### Selecting from crystals that contain sulfur by minimum optical phonon frequency

Goal: among 10 crystals that contain sulfur, find one with a minimum optical phonon frequency of 59.8 cm⁻¹ within 2.0 cm⁻¹. Each candidate is calculated in turn with rVV10 using Quantum ESPRESSO.

Known values of the mean nearest-neighbour distance, from earlier calculations, for each candidate:

| candidate | mean nearest-neighbour distance (Å) |
|---|---|
| WS2 (R3m) | 2.44 |
| Pb2SeS (P4/nmm) | 3.02 |
| CS2 (rutile) | 1.56 |
| TiS2 (P6_3/mmc) | 2.46 |
| AlS (P6_3/mmc) | 2.34 |
| MoS2 (P6_3/mmc) | 2.44 |
| WMoS4 (P-6m2) | 2.44 |
| In4TeSeS2 (P3m1) | 2.69 |
| ZrS3 (P2_1/m) | 2.37 |
| NaNbS2 (P6_3/mmc) | 2.60 |

Among crystals that contain sulfur, earlier results show that a larger mean nearest-neighbour distance mostly goes with a lower minimum optical phonon frequency, and the choice follows this. For NaNbS2, the first candidate, the minimum optical phonon frequency is 56.3 cm⁻¹. Too low. Turning to a smaller mean nearest-neighbour distance, the next candidate is TiS2 (2.46 Å), which gives 25.8 cm⁻¹. The result for TiS2 moved away from the target, against the rule of thumb, so mean nearest-neighbour distance is not all that counts. The search goes on. Since the result falls short of the target, AlS follows, with a smaller mean nearest-neighbour distance of 2.34 Å, and yields 28.7 cm⁻¹. That is too low, so a crystal with a smaller mean nearest-neighbour distance is next: CS2, whose mean nearest-neighbour distance is 1.56 Å. It gives 60.0 cm⁻¹. This is the crystal that was looked for. It meets 59.8 cm⁻¹, and the search needed four runs.